## Selecting from crystals of space group C2 by longitudinal speed of sound

We have 12 crystals of space group C2 and want one with a longitudinal speed of sound of 3.15 km/s, allowing 0.10 km/s. Calculations with PET-OMat-S in UPET are made for one candidate at a time.

The following table gives the mean atomic mass of all candidates, known before the search begins.

```
candidate	mean atomic mass (u)
Ta3Nb3C5N	74.6
HfTiSi3Ge	63.9
Ga3In2As5	81.3
Cd2Sn2AsP3	78.8
BeCu2GeTe2Se2	77.7
Cd2Cu3AgSn2Se8	87.0
ZrSiO4	30.6
TaNbP2	84.0
AgAu2Pt3	181.2
In2CoAuSn6	119.8
Ga4FeAgSe8	76.7
Mg3Zn3In4N8	46.7
```

To choose the next candidate, we use a trend seen in earlier results for crystals of space group C2: where the mean atomic mass is higher, the longitudinal speed of sound is mostly lower.

Our first candidate, Ga3In2As5, has a longitudinal speed of sound of 4.29 km/s. Since we are above the target, we choose a crystal with a higher mean atomic mass. In2CoAuSn6, at 119.8 u, gives 3.11 km/s. The search is finished, since this crystal comes close enough to 3.15 km/s. It took two runs.